The task in this exercise is to find the biaxial strain in the (001) plane that brings the mean nearest-neighbour distance of AlBN2 (P-4m2) to 1.692 Å, to within 0.002 Å, using PET-OMat-S+D3(BJ) as implemented in UPET. Calculations are available only at the following settings: -3.6, -2.4, -1.2 and 0 %.

To start, we try -3.6 %, which gives 1.662 Å. So far the result is too low. We know that stretching a crystal usually moves its atoms apart. Following that, the next run uses -1.2 % and yields 1.682 Å.

The linear estimate from the last two runs is about 0.0 %. Taking the nearest setting, 0 %, we find 1.693 Å. We have reached the target of 1.692 Å within the tolerance, so we stop.